**A crystal with a chosen density of states near the Fermi level among crystals that contain cobalt**

Among 15 crystals that contain cobalt, we look for one with a density of states near the Fermi level of 1.24 states/eV per atom, within 0.02 states/eV per atom. Each candidate is calculated in turn with PBE in CP2K.

Previous calculations supply the following values of mean nearest-neighbour distance:

```
candidate,structure,mean nearest-neighbour distance (Å)
CoIr2Si6,I4/mmm,2.4014
CoNi3Si4,R3,2.3589
TiAlCoNi,P4mm,2.5403
Al5Co,P2/m,2.6098
In4CoAu,R-3m,2.6997
TiAlCoRh,P4mm,2.5609
ZnCoPt2O4,P2/m,1.9461
CoNi2IrGe4,Pm,2.3921
CoPtGe2,Pmc2_1,2.4104
Sc2Co,I4/mcm,2.7088
Co3Mo,Cu3Au type,2.5389
CoPt2Si6,P-3m1,2.3829
CoNiTe2,P-3m1,2.6523
Ti3Co3SiGe2,P-6,2.4248
ZrCoPt2Si4,Pm,2.4040
```

Earlier results for crystals that contain cobalt show that those with a larger mean nearest-neighbour distance mostly have a higher density of states near the Fermi level. This guides the choice among the candidates. The first candidate is CoPt2Si6, with a density of states near the Fermi level of 0.18 states/eV per atom. Since the value falls short of the target, Sc2Co follows, with a larger mean nearest-neighbour distance of 2.7088 Å. It yields 1.24 states/eV per atom. With a value this close to the target of 1.24 states/eV per atom, this crystal is the answer, found after two runs.